**Determination of the pressure required for a given minimum direct gap of SiO2 (rutile)**

We determine the pressure for which the minimum direct gap of SiO2 (rutile) comes to 6.16 eV, within 0.02 eV, by a sequence of calculations with r2SCAN in Quantum ESPRESSO. All calculations use structures relaxed beforehand with PBEsol. At settings other than 0, 2, 4 and 8 GPa, no runs could be done.

A first run is made at 0 GPa. It gives 6.06 eV. The value from the first run is too low, and that run used the extreme setting. Accordingly, the search continues on the one remaining side with 2 GPa, which gives 6.17 eV. The result therefore agrees with the target of 6.16 eV within the tolerance, and no further run is needed. Interpolating between the calculated points, exactly 6.16 eV would be reached at about 1.82 GPa.